## Matching a required ionisation energy within a set of films with (001) faces that contain fluorine

Out of 12 films with (001) faces that contain fluorine, the search looks for one with an ionisation energy of 6.77 eV ± 0.06 eV. Each candidate is calculated in turn with PBE in GPAW. Each candidate's band gap has already been calculated. The values are given in the table below.

```
candidate,crystal structure,film,band gap (eV)
SnF2(001),P4_12_12,15.0 Å,3.0
Rb3B3H8F4(001),–,"10 Å, F at the surface",5.2
HfNF(001),P-1,10.6 Å,2.3
BaF2(001),Pnma,16.0 Å,5.8
Cs2CdF4(001),I4/mmm,7.4 Å,4.0
K3Ag2F5(001),–,"14 Å, Ag at the surface",1.7
MgF2(001),Pa-3,10.0 Å,5.4
KF(001),rock salt,16.3 Å,5.2
NaF(001),rock salt,11.7 Å,5.7
Na3HF2(001),C2/m,12.7 Å,3.9
Rb2K3F5(001),–,"14 Å, Rb at the surface",4.7
NaMnF4(001),P2_1/c,8.4 Å,1.6
```

Among films with (001) faces that contain fluorine, a larger band gap has mostly gone with a higher ionisation energy in earlier results, and the search uses this as a guide.

1. NaMnF4(001) is taken first. Its ionisation energy comes out as 6.59 eV.
2. Since the result is below target, K3Ag2F5(001) is chosen for its larger band gap of 1.7 eV. It gives 6.15 eV.
3. Contrary to the tendency assumed, K3Ag2F5(001) gives a result further from the target. Other factors besides the band gap evidently play a part. Since the result is below target, SnF2(001) is chosen for its larger band gap of 3.0 eV. It gives 5.55 eV.
4. The result for SnF2(001) moved away from the target, contrary to the rule of thumb. The band gap therefore does not determine the outcome alone. Since the result is below target, Rb3B3H8F4(001) is chosen for its larger band gap of 5.2 eV. It gives 6.30 eV.
5. Too low, so the search moves to a larger band gap. BaF2(001), with 5.8 eV, gives 6.79 eV.

With this result the target of 6.77 eV is met within the tolerance, and this crystal is therefore the answer.